The task is to find, among 8 crystals that contain scandium, one with a minimum direct gap of 0.64 eV, within 0.07 eV. Candidates are calculated one by one with optB88-vdW in CP2K 2026.2. Structure relaxation was done separately, with PBE+D3(BJ).

The following table gives the mean atomic mass, known in advance, for all candidates:

| candidate | structure | mean atomic mass (u) |
|---|---|---|
| ScSbTeSe2 | R3m | 90.5 |
| ScB5N6 | R32 | 15.3 |
| ScSb3Te3Se3 | R3m | 103.0 |
| ScAuF4 | Cmmm | 53.0 |
| ScAsTeSe2 | R3m | 81.1 |
| ScInSe3 | P3m1 | 79.3 |
| ScAl2BN4 | Cm | 20.7 |
| LuScBr2O2 | P4mm | 68.6 |

Among crystals that contain scandium, those with a higher mean atomic mass mostly have a smaller minimum direct gap. We use this trend to choose the next candidate. The first candidate is ScInSe3. Its minimum direct gap comes out at 0.96 eV. This is too high. The next candidate should have a higher mean atomic mass. ScSbTeSe2, at 90.5 u, gives 0.63 eV. Its result meets the target of 0.64 eV. This crystal is the answer.